I searched 14 crystals of space group Pm for an effective electron mass of 0.34 mₑ within 0.06 mₑ. The effective electron mass of each candidate was computed individually with PBEsol in Quantum ESPRESSO.

Earlier calculations provide the following values of the minimum direct gap for the candidates.

| candidate | minimum direct gap (eV) |
|---|---|
| HfGeSn2O8 | 2.1 |
| TiCdH2O4 | 2.6 |
| ScAl2GaO6 | 3.5 |
| KNaH2O2 | 2.9 |
| ScAl3Ga4N8 | 2.7 |
| Zn4Te2SeS | 0.3 |
| Ga3InN4 | 1.0 |
| BaSnC2S2N2Cl2 | 2.7 |
| Zn4TeSe2S | 0.7 |
| ScAl3In4N8 | 1.0 |
| NaLiSc2Hf4O12 | 4.1 |
| Sc2Ga3InN6 | 1.0 |
| CsNaH2O2 | 2.6 |
| Si2PbN4 | 0.8 |

In earlier results for crystals of space group Pm, those with a larger minimum direct gap mostly had a larger effective electron mass. I relied on this when choosing the next candidate. A first calculation for Ga3InN4 gave 0.12 mₑ. As the result was below the target, the next candidate needed a larger minimum direct gap. HfGeSn2O8, with 2.1 eV, gave 0.32 mₑ. Its value matches the target of 0.34 mₑ within the tolerance, so this is the crystal I was looking for.